Selection by shear modulus among crystals that contain palladium

From a set of 11 crystals that contain palladium, a crystal with a shear modulus of 54.0 GPa, within 2.0 GPa, is to be found by successive PET-MAD-S 1.6 calculations with UPET. Below, the candidates are given with the volume per atom known from earlier calculations.

| candidate | volume per atom (Å³) |
|---|---|
| TaPd8 (I4/mmm) | 15.13 |
| V3Pd2 (I4/mmm) | 13.91 |
| Mg3Pd2 (P-3m1) | 18.64 |
| PdRuSiGe (P2_1) | 13.89 |
| LaPd2Sn (P4/mmm) | 21.45 |
| LuPd3 (Cu3Au type) | 16.63 |
| ZnAl6Pd (Pmmm) | 15.20 |
| ThPd (Pnma) | 24.15 |
| InAuPdPt (Pmm2) | 16.91 |
| PdPtSiGe (P2_1/m) | 15.67 |
| PdPtSi2 (P2_1/m) | 14.96 |

The choice of candidates is guided by earlier results for crystals that contain palladium, in which those with a larger volume per atom mostly show a lower shear modulus. Calculation of the first candidate, PdPtSi2, gives 69.2 GPa. As the result is too high, LuPd3 is calculated next, its volume per atom of 16.63 Å³ being larger. It yields 53.4 GPa. The target of 54.0 GPa is thus met by this crystal, and no further candidates were examined.